### Locating the share of Te replaced by S that sets the Young's modulus of MgZnCd2Te4 (I-4)

We sought the share of Te replaced by S at which the Young's modulus of MgZnCd2Te4 (I-4) reaches 57.8 GPa, within 0.7 GPa, using PET-OMat-S calculations in UPET. Only the settings 25, 50, 75 and 100 % can be computed.

We started at 50 % and obtained 47.3 GPa. The value was too low, but one run cannot show the direction. We therefore ran a second calculation at 75 % and obtained 51.2 GPa. The last step went the right way but not far enough, so the next run was at 100 %, further on. It gave 57.4 GPa. This meets the tolerance. In total, the search required three runs.

The table that follows reports each run in the order of calculation.

| share replaced (%) | Young's modulus (GPa) |
|---|---|
| 50 | 47.3 |
| 75 | 51.2 |
| 100 | 57.4 |